### Which share of S replaced by Te gives GeSn3Se4S4 (single layer) the required formation energy

The task is to find the share of S replaced by Te at which the formation energy of GeSn3Se4S4 (single layer) reaches -0.11 eV/atom, within 0.01 eV/atom. PBEsol calculations in GPAW 26.7.0 provide the answer. We can run calculations only at 0, 25, 50, 75 and 100 %.

At 25 %, the first run yields -0.27 eV/atom. Too low. Since one point does not fix the direction, a second run at 50 % follows and yields -0.21 eV/atom. The straight line through the two latest runs hits the target at about 92 %. We take 100 %, the nearest setting, and obtain -0.11 eV/atom. The target is met at 100 %, where the value is -0.11 eV/atom. The search uses three runs.